The task is set for HfN (rock salt). At which pressure does its mean nearest-neighbour distance come to 2.2296 Å, within 0.0010 Å? Calculations with PBEsol in Quantum ESPRESSO 7.5 are used to answer this. Runs are possible only at 0, 2, 4, 6 and 8 GPa.

The first run is made at 0 GPa. It gives 2.2485 Å. 4 GPa is chosen next. The reason is that the current value is too high and pressure usually brings the atoms closer together. The run at 4 GPa gives 2.2385 Å. The target is placed at about 7.6 GPa by a straight line through the last two runs. The run at 8 GPa, the nearest setting, gives 2.2290 Å. The result is close enough to 2.2296 Å, and the search is complete.